Selecting a crystal with a target longitudinal speed of sound from crystals of space group P31m

The aim is to identify, among 10 crystals of space group P31m, one with a longitudinal speed of sound of 5.37 km/s within 0.20 km/s, and to this end the candidates are calculated one at a time with MACE-MPA-0+D3(BJ) in MACE 0.3.16.

As a starting point, the table below collects the mean nearest-neighbour distance of each candidate, as obtained in earlier calculations.

```
candidate      mean nearest-neighbour distance (Å)
Al3Ga3Sb2As3P                               2.4448
Al5GaN6                                     1.8942
B6As5N                                      1.8794
Al5InP6                                     2.3736
Al2InSi3C3N3                                1.8614
Si3Ge6SnPb2                                 2.4959
B6Sb5N                                      1.9765
Al3Ga3SbAs3P2                               2.4210
AlIn2Si3C3N3                                1.8795
Ga6As5N                                     2.2510
```

The choice of candidates is guided by earlier results for crystals of space group P31m, in which the longitudinal speed of sound is mostly lower where the mean nearest-neighbour distance is larger.

For the first candidate, Ga6As5N, the result is 4.53 km/s.

The result lies below the target, so the next candidate should have a smaller mean nearest-neighbour distance. This is B6Sb5N, whose mean nearest-neighbour distance is 1.9765 Å, and it yields 5.41 km/s.

It follows that this is the crystal being looked for, found after two runs.